### Finding the biaxial strain in the (0001) plane at which HfPd2Te4Se2 (P3m1) reaches a chosen mean nearest-neighbour distance

Calculations with PBE+D3(BJ) in GPAW are used to find out which biaxial strain in the (0001) plane brings the mean nearest-neighbour distance of HfPd2Te4Se2 (P3m1) to 2.701 Å, to within 0.001 Å. No settings other than -1.6, -0.8, 0, +0.8 and +1.6 % can be used in the calculations.

A first run is made at 0 %, and it gives 2.689 Å. Because stretching a crystal usually moves its atoms apart, and the value at this point is too low, it makes sense to move to +0.8 %. This run gave 2.695 Å. Following a straight line through the last two points, the target should be reached at about +1.60 %. At +1.6 %, the closest setting available, the result is 2.701 Å. Since this lies within the tolerance, no further runs are needed.

For reference, the runs described so far are summarised below in the order in which they were done.

| strain (%) | mean nearest-neighbour distance (Å) |
|---|---|
| 0 | 2.689 |
| 0.8 | 2.695 |
| 1.6 | 2.701 |